The aim here is to find the biaxial strain in the (0001) plane at which Si7SnC8 (P3m1) has a band gap of 0.70 eV, to within 0.03 eV. The runs were done with PBE in VASP 6.6.1. The crystal structures were relaxed beforehand with r2SCAN, a different method from the one used for the values here. Bear in mind that we can only look at -2.4, -1.2, 0, +1.2 and +2.4 %, since those are the settings for which runs can be done here.

A first calculation at -2.4 % yields 0.50 eV. The first run sat at one end of the available settings and its value came out too low. That leaves only the settings on one side, so the next run uses 0 %, which gives 0.85 eV. A straight line through the last two runs reaches the target at about -1.0 %. The nearest available setting is -1.2 %, which gives 0.69 eV. This is within the tolerance of the target, so the search stops here after three runs.